The electron affinity of 11 films with (11-20) faces is calculated one by one with r2SCAN in GPAW until one comes to 3.111 eV within 0.060 eV. Structures used here come from an earlier relaxation with PBE. Earlier calculations give the band gap of each candidate, listed below.

| candidate | crystal structure | film | band gap (eV) |
|---|---|---|---|
| GeTe(11-20) | – | 13 Å, Ge at the surface | 0.827 |
| LiCuCl2(11-20) | P3m1 | 7.8 Å | 2.763 |
| AlP(11-20) | wurtzite | 3.9 Å | 2.561 |
| Zn2SeS(11-20) | P3m1 | 3.9 Å | 3.374 |
| Li4CdP2(11-20) | R-3m | 10.9 Å | 1.061 |
| GaAs(11-20) | wurtzite | 10.1 Å | 1.494 |
| CdSiAs2(11-20) | – | 8 Å, As at the surface | 0.518 |
| Mg3TeSeS(11-20) | P3m1 | 8.6 Å | 2.878 |
| InBP2(11-20) | – | 7 Å, P at the surface | 0.797 |
| AlGaSbP(11-20) | P3m1 | 8.3 Å | 1.471 |
| Al2GaAsP2(11-20) | P3m1 | 5.9 Å | 0.680 |

The candidates are films with (11-20) faces. Earlier results for films with (11-20) faces indicate that a larger band gap mostly comes with a smaller electron affinity, and this guides which candidate is tried.

The search begins with GeTe(11-20), whose electron affinity comes out at 4.103 eV. Above target, so a larger band gap is needed. AlP(11-20), at 2.561 eV, gives 3.662 eV. Too high: the search moves to a larger band gap, choosing Zn2SeS(11-20) (3.374 eV). The result is 3.061 eV. This crystal is the one sought, and the search ends after three runs.